## Search among crystals that contain strontium for a target formation energy

Objective: identify which of 10 crystals that contain strontium has a formation energy of -3.12 eV/atom, within 0.10 eV/atom. The formation energy is calculated for one candidate at a time with MACE-MPA-0 in MACE 0.3.16.

Table: mean nearest-neighbour distance of each candidate, taken from earlier calculations.

| candidate | structure | mean nearest-neighbour distance (Å) |
|---|---|---|
| Sr3TiO5 | I4/mcm | 2.165 |
| Sr2TiPbO6 | Fm-3m | 2.169 |
| Sr2ZrHfO6 | I4/m | 2.200 |
| Sr3Ca5 | I4/mmm | 4.046 |
| SrSn2PbO6 | Amm2 | 2.174 |
| Ba2SrPb3O9 | Pm | 2.299 |
| Sr3ZrTi2O9 | Cmmm | 2.125 |
| SrFePbBi | I4/mmm | 3.036 |
| BaSrO2 | P-6m2 | 2.674 |
| SrCaPb2O6 | P4/mmm | 2.301 |

The choice is guided by earlier results for crystals that contain strontium: in these, the formation energy is mostly higher where the mean nearest-neighbour distance is larger.

1. The first candidate is SrCaPb2O6. Its formation energy is -1.69 eV/atom.
2. To lower the result, Sr3TiO5 is chosen, whose mean nearest-neighbour distance is smaller (2.165 Å). Its value is -3.08 eV/atom.

This crystal meets the criterion, which concludes the search.